From a set of 16 crystals that contain hafnium, a crystal with a formation energy of −2.937 eV/atom, allowing a deviation of 0.100 eV/atom, is to be found. Each candidate is calculated individually in SIESTA at the PBE level. Known values of the mean atomic mass for the candidates are collected in the table below.

| candidate | mean atomic mass (u) |
|---|---|
| Cs4HfSnI12 (R-3m) | 131 |
| Hf2TaC2N (P-3m1) | 96 |
| Hf2Ti4CN (P-3m1) | 72 |
| ZrHf2MoN4 (P4mm) | 75 |
| HfTa (P-3m1) | 180 |
| Hf2NbSiO8 (Cmm2) | 50 |
| HfTa (I4_1/amd) | 180 |
| HfVRe (Imma) | 139 |
| Zr3HfSi4 (Pmmm) | 71 |
| HfGaHg (P-6m2) | 150 |
| ZrHfTi2N4 (R3m) | 53 |
| HfMoN2 (P4/mmm) | 76 |
| Ba2SrHf3O9 (P-3m1) | 69 |
| HfVO4 (Pc) | 49 |
| Hf4Se3S5 (Cm) | 93 |
| HfGaN2F (P-6m2) | 59 |

Among crystals that contain hafnium, earlier results show that the formation energy is mostly higher where the mean atomic mass is higher. The candidates are chosen with this in mind.

The first candidate is HfVRe, for which a formation energy of −0.415 eV/atom is obtained. The last result exceeds the target. A candidate with a lower mean atomic mass is therefore calculated: Hf2NbSiO8 (50 u), which yields −2.942 eV/atom. The target is thereby met within the tolerance, and this crystal is taken as the one looked for.